Which of 12 crystals that contain tin has a mean nearest-neighbour distance of 2.61 Å, within 0.04 Å? The mean nearest-neighbour distance is calculated with PBEsol in VASP 6.6.1, one candidate at a time. Each candidate's mean atomic mass is known in advance and listed below.

| candidate | structure | mean atomic mass (u) |
|---|---|---|
| CdHg2SnTe4 | P4/mmm | 142.8 |
| Ti2SnPbO6 | P4/mmm | 51.8 |
| Ca2TiSnO6 | R3 | 34.3 |
| AuSn4 | I4_1/a | 134.4 |
| In5Sn | R32 | 115.5 |
| SrSn2As2 | R-3m | 95.0 |
| WSnTe4 | Imma | 135.5 |
| SiSn3Se4S4 | P1 | 69.0 |
| SrSn2 | P6/mmm | 108.3 |
| Ni2MoSn | Heusler | 83.0 |
| Cu3AuSn4 | P-3m1 | 107.8 |
| SiGeSn2N4 | Pmc2_1 | 49.3 |

For crystals that contain tin, a higher mean atomic mass has mostly gone with a larger mean nearest-neighbour distance in earlier results. The choice is guided by that.

First up: SiGeSn2N4, with a mean nearest-neighbour distance of 1.90 Å. Too low. Turning to a higher mean atomic mass, the next candidate is Cu3AuSn4 (107.8 u), which gives 2.60 Å. With a result matching 2.61 Å, this crystal is the one looked for. It took two runs.